The task is to find the strain along [001] under uniaxial stress at which Mg2C (antifluorite) has a minimum direct gap of 1.621 eV, to within 0.006 eV. I use PBEsol in Quantum ESPRESSO for the runs. The available settings are -3.6, -2.4, -1.2 and 0 %. I cannot run the calculation at any other value.

The run at 0 % comes first and gives 1.501 eV.
Run one was made at the extreme setting and fell short of the target. With the remaining settings all on one side, −2.4 % came next. Its result was 1.581 eV.
A straight line through the last two runs reaches the target at about −3.6 %. The nearest available setting is −3.6 %, which gives 1.619 eV.
This result is close enough to the target of 1.621 eV, and I end the search after three runs.

All runs described so far are summarized below, listed in the order they were made.

| strain (%) | minimum direct gap (eV) |
|---|---|
| 0 | 1.501 |
| −2.4 | 1.581 |
| −3.6 | 1.619 |